Using UPET 0.3.1 at the PET-OMAD-S level, we search for the share of Cd replaced by Zn at which the entropy at 298 K of CdTe (zinc blende) equals 43.74 J/(K·mol of atoms) within 0.20 J/(K·mol of atoms). In the present work, only the settings 25, 50, 75 and 100 % were accessible to calculation.

An initial calculation at 75 % yields 42.33 J/(K·mol of atoms). This value is too low, and since a single run does not indicate the direction of change, a second run is made at 100 %. It gives 40.80 J/(K·mol of atoms). From a linear estimate through the last two points, the target is expected near 52 %. We therefore run at 50 %, the closest available setting, and obtain 43.84 J/(K·mol of atoms). This falls within the tolerance, and the search is accordingly concluded.